Selection of a crystal from crystals of space group Fd-3m that contain tellurium for a set mean nearest-neighbour distance

Among 10 crystals of space group Fd-3m that contain tellurium, a crystal with a mean nearest-neighbour distance of 2.689 Å, to within 0.030 Å, was sought. Candidates were calculated one after another with r2SCAN, using the unnamed plane-wave code. The table below gives the known mean atomic mass of each candidate.

```
candidate  mean atomic mass (u)
CsTe2O6                    53.8
Ga3Te4                    102.8
KTe2O6                     43.4
NaTe2O6                    41.6
SnTe2                     124.6
Al3Te4                     84.5
LiTe2O6                    39.8
RbTe2O6                    48.5
In3Te4                    122.1
HfTe2                     144.6
```

For crystals of space group Fd-3m that contain tellurium, previous results indicated that the mean atomic mass and the mean nearest-neighbour distance mostly rose together, those with a higher mean atomic mass having a larger mean nearest-neighbour distance. This informed the selection.

1. The search began with CsTe2O6, which gave a mean nearest-neighbour distance of 2.112 Å.
2. The value lay below the target, so the search moved to a higher mean atomic mass. For In3Te4, with 122.1 u, the calculation gave 2.903 Å.
3. A linear estimate based on the last two results gave a mean atomic mass of about 103.6 u. The candidate Ga3Te4, with 102.8 u, was closest and resulted in 2.725 Å.
4. The value lay above the target, so the search moved to a lower mean atomic mass. For Al3Te4, with 84.5 u, the calculation gave 2.707 Å.

This crystal matched the target of 2.689 Å, and the search ended after four runs.